### Finding the uniaxial strain along z at which InSb (zinc blende) reaches a given volume per atom

The task is to determine at which uniaxial strain along z the volume per atom of InSb (zinc blende) comes to 33.72 Å³ within 0.04 Å³. Each run is an LDA calculation in the unnamed code. In this exercise the calculations can be carried out only at the settings -1.5, -0.5, 0, +0.5 and +1 %, so the answer must be chosen from among these values.

A first calculation at 0 % yields 33.54 Å³.

At this stage the value is too low. It is known that stretching a crystal usually gives it more volume, and so the setting +0.5 % should bring the value closer to the target. The run gives 33.70 Å³.

The result lies within the tolerance, and the search for 33.72 Å³ is complete after two runs.